### Screening crystals that contain gallium for a target band gap

Which of 12 crystals that contain gallium has a band gap of 2.87 eV, within 0.10 eV? We calculate the band gap for one candidate at a time with PW91 in GPAW. The structures used here come from an earlier relaxation with PBE. The table lists the mean atomic mass of each candidate. These values are already known.

| candidate | mean atomic mass (u) |
|---|---|
| Ga4Sb3P (Amm2) | 84.39 |
| AlGaIn2N4 (I-42m) | 47.80 |
| Ga2S3 (R-3c) | 47.13 |
| GaInSbAs (Pmm2) | 95.31 |
| AlGaBN3 (P3m1) | 24.92 |
| Ga2Ge2O7 (C2/c) | 36.06 |
| Al5Ga2BN8 (P3m1) | 24.83 |
| GaAlN2 (Pca2_1) | 31.18 |
| Ga2Cu (CdI2 type) | 67.66 |
| Ga2PbO4 (Ama2) | 58.66 |
| AlGa4InSb6 (P3m1) | 95.94 |
| GaIn3Ag3Au (Amm2) | 116.85 |

Among crystals that contain gallium, a higher mean atomic mass mostly goes with a smaller band gap. Earlier results show this, and the search uses it. First candidate: Ga2Cu. Result: 0.00 eV. Too low. We pick a candidate with a lower mean atomic mass, AlGaBN3 (24.92 u). The result is 3.28 eV. The last two results give a linear estimate: a mean atomic mass of about 30.26 u. Of the candidates left, GaAlN2 is closest, at 31.18 u. It gives 2.92 eV. This is the one that was looked for. The search stops after three runs.